We calculate the Poisson's ratio of SiS2 (Ibam) with PBE+D3(BJ) in Quantum ESPRESSO at several values of the strain along [100] under uniaxial stress, and stop when it reaches 0.2948 within 0.0008. We restrict the search to 0, +1.2, +2.4 and +3.6 %, since the setup allows runs at these settings only.

At 0 %, the first calculation yields 0.3037. At the outermost setting the first run gives a value that is too high. The remaining candidates all lie on one side, and the next run, with +1.2 %, gives 0.2999. By a linear estimate, the target lies at about +2.8 %. The run at +2.4 %, the nearest available setting, gives 0.2948. The value is close enough to 0.2948, so no further runs follow.